Si (P6_3/mmc): finding the thickness of a hydrogen-capped film with (10-10) faces that gives the wanted minimum direct gap

Question: at which thickness of a hydrogen-capped film with (10-10) faces does the minimum direct gap of Si (P6_3/mmc) reach 0.82 eV, within 0.02 eV? Calculations with PBE in VASP 6.6.1 are used to find out. We can set up runs at 6.7, 10, 13.3 and 16.7 Å and at no other setting.

Beginning with 6.7 Å, the value comes out at 1.08 eV. With the first run at the end of the range and the result too high, the search can only go one way. 13.3 Å comes next and gives 0.71 eV.

Since the target falls between 6.7 Å and 13.3 Å, the next run is at 10 Å, between them: 0.83 eV. That is within the tolerance of the target, so the search stops here.

The table gives every run from this search, in order of execution.

```
thickness (Å)  minimum direct gap (eV)
6.7                               1.08
13.3                              0.71
10                                0.83
```